The goal is a volume per atom of 8.949 Å³ for CrMoCN (P-6m2), within 0.009 Å³. We vary the pressure and calculate each setting with PBEsol in VASP. We pick the answer from 0, 2, 4 and 8 GPa, because those are the only settings we can run.

Starting at 0 GPa, we obtain 8.995 Å³. So far the result is too high. We know that pressure lowers the volume per atom, so the next run uses 2 GPa and gives 8.946 Å³. With 8.946 Å³ at 2 GPa, the search ends after two runs.